Looking through crystals that contain platinum for a given elastic constant C12

Using PW91 in SIESTA, we calculate the elastic constant C12 of 9 crystals that contain platinum one at a time until one comes to 35.19 GPa, within 3.00 GPa.

From earlier calculations, the mean nearest-neighbour distance of each candidate is already known, and the table below lists these values.

```
candidate      structure  mean nearest-neighbour distance (Å)
ZnPt3         Cu3Au type                                2.780
Ti2Pt2SiGe         P-4m2                                2.569
LaZnPt2           P4/mmm                                2.844
Pt3Pb         Cu3Au type                                2.935
Ga2Pt       antifluorite                                2.613
Cu3Pt         Cu3Au type                                2.635
LiPt3         Cu3Au type                                2.744
AgPt3         Cu3Au type                                2.831
Cs2AuPtH6          Fm-3m                                2.072
```

Earlier results for crystals that contain platinum show that those with a larger mean nearest-neighbour distance mostly have a higher elastic constant C12, and we use this to guide the choice.

We start with ZnPt3, which gives 183.75 GPa. The result is above the target, so we pick a crystal with a smaller mean nearest-neighbour distance. Cs2AuPtH6, at 2.072 Å, gives 34.87 GPa. This is the crystal we were looking for, and the search ends here.